Candidates: 11 crystals that contain silicon. Target minimum direct gap: 5.71 eV, within 0.20 eV. Method: PBEsol in GPAW 26.7.0, one candidate at a time. For every candidate, the mean atomic mass is already known:

```
candidate     structure  mean atomic mass (u)
Si4Ge5Sn           Imm2                    59
HfSi2PbO8         I-4m2                    47
LaAlSi2O7            C2                    30
Zn2Cu4SiGeS8         C2                    46
SiGe2SnO8            Pm                    35
Li2HgSiTeSe3         Cm                    76
Al2SiO5            C2/c                    20
Si5Ge2               Cm                    41
Si3GeSn              Cm                    55
HfSiC2              R3m                    58
SnSiO4           C222_1                    35
```

The choice is guided by earlier results for crystals that contain silicon. There, a higher mean atomic mass usually means a smaller minimum direct gap. Candidate one is HfSi2PbO8. Result: 1.42 eV. The value lies below the target. A candidate with a lower mean atomic mass is needed. LaAlSi2O7, at 30 u, gives 4.67 eV. By a linear estimate, the target lies near a mean atomic mass of 25 u. The next candidate is Al2SiO5 (20 u), the closest left. It gives 5.79 eV. This is the crystal that was looked for. The search took three runs.